Here the task is to find which strain along [100] under uniaxial stress gives TiSiO4 (Cmmm) a volume per atom of 9.324 Å³, within 0.007 Å³, and PBE calculations in GPAW do the work. What we have to work with is a fixed set of settings, namely -2.25, -1.5, -0.75 and 0 %.

The first run is at 0 %, and it comes out at 9.417 Å³.

The value so far is too high, and since stretching a crystal usually gives it more volume, the next setting to try is -0.75 %, which gives 9.370 Å³.

Following a straight line through the last two results lands us near -1.48 %. Running at the closest setting, -1.5 %, we get 9.325 Å³.

That is close enough, and with three runs made the search is finished.